This search looks for the biaxial strain in its plane giving Bi2Te2Se (single layer) a minimum direct gap of 1.73 eV, with a tolerance of 0.01 eV. Each run is an HSE06@PBE calculation in GPAW. The crystal structures had been relaxed beforehand with PBEsol. Runs can only be done at -2, -1, 0, +1 and +2 %. Nothing in between is available.

We begin at 0 %, which gives 1.68 eV. Too low so far. A second run at −1 % is needed to see which way to move. Result: 1.73 eV. This meets the target of 1.73 eV to within the tolerance, and the search ends.